### The biaxial strain in the (0001) plane at which In2SeS (P-3m1) reaches the wanted volume per atom

Our aim was to tune the biaxial strain in the (0001) plane until the volume per atom of In2SeS (P-3m1) came within 0.03 Å³ of 26.67 Å³. All runs were done in SIESTA 5.4.2 with PBEsol+D3(BJ). The calculations could be done at -0.5, 0, +0.5 and +1 % only.

At +0.5 %, the result is 26.50 Å³. So far the value is too low. We know that stretching a crystal usually gives it more volume, so the next step was +1 %, which gave 26.66 Å³. We stopped here, since this result is within the tolerance. In total the search took two runs.